For TiO2 (anatase), the shear strain ε_xz is sought at which the energy above the undeformed crystal equals 2.8 meV/atom to within 0.1 meV/atom. The runs were made in the unnamed code with PBE. The choice of setting is confined to +0.33, +0.67, +1, +1.33, +1.67 and +2 %, as runs cannot be performed anywhere else.

A first run was made at +1.67 %, giving 2.0 meV/atom. With the value so far being too low, the search is moved towards +2 %, because the energy rises as the crystal is deformed further. This run gives 2.8 meV/atom. The result lies within the tolerance of the target, and no further runs are made. In total, two runs were required.